At what strain along [001] under uniaxial stress does the mean nearest-neighbour distance of BaZrN2 (P4/nmm) reach 2.206 Å within 0.002 Å? Runs with PET-OMAD-S in UPET settle this. Calculations are available only at -1.5, 0, +1.5 and +3 %, so the answer must be chosen from these settings.

A first calculation at +1.5 % yields 2.235 Å. The value so far is too high. Since stretching a crystal usually moves its atoms apart, the next run uses −1.5 %, which gives 2.207 Å. With this result inside the tolerance, the search stops.